### Finding the biaxial strain in the (001) plane at which Zn3Hg2Te5 (I-4m2) reaches a target mean nearest-neighbour distance

The mean nearest-neighbour distance of Zn3Hg2Te5 (I-4m2) should come to 2.703 Å, within 0.002 Å. Calculations in Quantum ESPRESSO 7.5 with PBEsol show at which biaxial strain in the (001) plane this happens. Runs are possible only at -3, -1.5, 0, +1.5 and +3 %.

At 0 %, the first result is 2.691 Å. With the value too low, the search turns to +3 %, because stretching a crystal usually moves its atoms apart. The run gives 2.712 Å.

The last two runs, joined by a straight line, point to about +1.7 %. The next run, at +1.5 %, the nearest available setting, gives 2.702 Å. This meets the target of 2.703 Å within the tolerance, and the search stops.

In order of execution, the runs are as follows.

```
strain (%)  mean nearest-neighbour distance (Å)
0                                         2.691
3                                         2.712
1.5                                       2.702
```